Calculations with PBE in VASP were used to determine the biaxial strain in the (010) plane at which the volume per atom of La2SO6 (C2/c) reaches 14.116 Å³, within 0.020 Å³. No settings other than -0.8, 0, +0.8 and +1.6 % were considered in the calculations.

At 0 %, the first run yields 14.000 Å³.

The next run used +1.6 %, which gave 14.229 Å³. This setting was chosen on the side indicated by physics, since stretching a crystal usually gives it more volume and the preceding value was too low.

The target is estimated at about +0.81 % by a straight line through the two latest runs. The nearest setting that can be used is +0.8 %, and it gives 14.113 Å³.

The deviation from the target is within the tolerance. The search was therefore closed.